Selection of a crystal with a given maximum zone-centre phonon frequency without LO shift from crystals that contain yttrium

For 11 crystals that contain yttrium, the maximum zone-centre phonon frequency without LO shift is computed one by one with PET-OMAD-S using UPET, until a value of 625 cm⁻¹ within 20 cm⁻¹ is found. The mean atomic mass of each candidate is already known and is listed below.

```
candidate,mean atomic mass (u)
Y5AuTe4 (I4/m),115.19
YCu2Sn (Heusler),83.68
Y3Mg2Al (P-3m1),57.05
Y3Sc2InN6 (P3m1),46.29
YScIn4N6 (Cm),56.43
YSe (rock salt),83.94
YCu5 (P6/mmm),67.77
Ca2YInTe5 (P2_1),102.43
YPd3 (Cu3Au type),102.04
Ba2YTaO6 (Fm-3m),64.05
YGaInN3 (Cm),52.58
```

Earlier results for crystals that contain yttrium show that a higher mean atomic mass mostly goes with a lower maximum zone-centre phonon frequency without LO shift. This is used to guide the choice of candidates. Starting with YScIn4N6, the result is 570 cm⁻¹. The value falls short of the target. Next, YGaInN3 is chosen for its lower mean atomic mass (52.58 u), and 618 cm⁻¹ is obtained. The target is reached with YGaInN3, for which 618 cm⁻¹ is obtained, after two runs in total.